# A search over biaxial strain in the (001) plane for a given volume per atom in CaGaN (P4/nmm)

We want to find the biaxial strain in the (001) plane at which CaGaN (P4/nmm) has a volume per atom of 15.529 Å³, within 0.040 Å³. The runs are done with LDA, using CP2K. We should keep in mind that runs can only be made at the following settings: -1.6, -0.8, 0, +0.8 and +1.6 %.

At 0 %, the starting point, the result is 15.118 Å³. The value so far is too low. Since stretching a crystal usually gives it more volume, the next setting should lie on the side this indicates, and so we take +1.6 %, which gives 15.518 Å³. That lies within the tolerance of the target, so the search ends here.